The aim is to identify, among 10 crystals of space group P4/m, a crystal whose volume per atom is 10.997 Å³ within 0.200 Å³. Calculations with r2SCAN in the unnamed code are performed on one candidate at a time. Each candidate's mean atomic mass has been determined previously and is shown below.

```
candidate      mean atomic mass (u)
Li2NbBiO6                     41.18
LuYB4C4                       35.52
LuYAl4C4                      41.98
Ti2Ga3                        60.98
Li2BiSbO6                     44.06
Sr4Zr2HfTiO12                 47.56
Ga3Mo2                        80.21
Li2NbVO6                      25.37
Li4GaNi5                      39.09
CrReS6                        53.82
```

For crystals of space group P4/m, the mean atomic mass and the volume per atom have been found to rise together in most cases, which informs the selection of the next candidate. The initial candidate, Sr4Zr2HfTiO12, gives a value of 13.354 Å³. Since the value exceeds the target, the search turns to a crystal with a lower mean atomic mass, namely LuYB4C4 (35.52 u). The result is 9.953 Å³. A linear estimate based on the last two calculations gives a mean atomic mass of approximately 39.22 u. The search continues with Li4GaNi5, whose mean atomic mass of 39.09 u is the nearest available, and obtains 10.918 Å³. This crystal is therefore the one sought, and the search concludes.